## Matching a desired effective electron mass across crystals that contain aluminium

The aim was to identify, among 13 crystals that contain aluminium, a crystal whose effective electron mass is 0.599 mₑ to within 0.030 mₑ, with each candidate calculated in turn by r2SCAN in VASP. The geometries were taken from earlier relaxations performed with PBEsol.

From earlier calculations, the minimum direct gap is available for all candidates. These values are listed below.

```json
[
  {"candidate": "Cs2AlInH6 (Fm-3m)", "minimum direct gap (eV)": 1.516},
  {"candidate": "ScAlN2 (P2/m)", "minimum direct gap (eV)": 1.074},
  {"candidate": "LiAl4Ag3O8 (C2)", "minimum direct gap (eV)": 1.880},
  {"candidate": "AlBiO3 (R3m)", "minimum direct gap (eV)": 3.401},
  {"candidate": "La2ScAlO6 (P4/mmm)", "minimum direct gap (eV)": 3.413},
  {"candidate": "Li2AlGaO4 (C2/m)", "minimum direct gap (eV)": 5.848},
  {"candidate": "YAl2InN4 (P4/mmm)", "minimum direct gap (eV)": 1.528},
  {"candidate": "Sc2Al2InN5 (I4/mmm)", "minimum direct gap (eV)": 1.205},
  {"candidate": "LaSc2AlO6 (P-3m1)", "minimum direct gap (eV)": 3.672},
  {"candidate": "ScAl2N3 (I-4m2)", "minimum direct gap (eV)": 2.964},
  {"candidate": "Ta3Al3N8 (Pm)", "minimum direct gap (eV)": 2.830},
  {"candidate": "AlGa2InSb4 (Cm)", "minimum direct gap (eV)": 0.412},
  {"candidate": "ScAlO3 (C2/m)", "minimum direct gap (eV)": 5.059}
]
```

The choice among the candidates is guided by earlier results for crystals that contain aluminium, in which a larger minimum direct gap mostly came with a larger effective electron mass. A first calculation for ScAl2N3 gives 0.477 mₑ. Being too low, this led us to a candidate with a larger minimum direct gap, namely La2ScAlO6 (3.413 eV), for which the calculation gives 0.589 mₑ. The search therefore ends with this crystal, which is the one that was sought.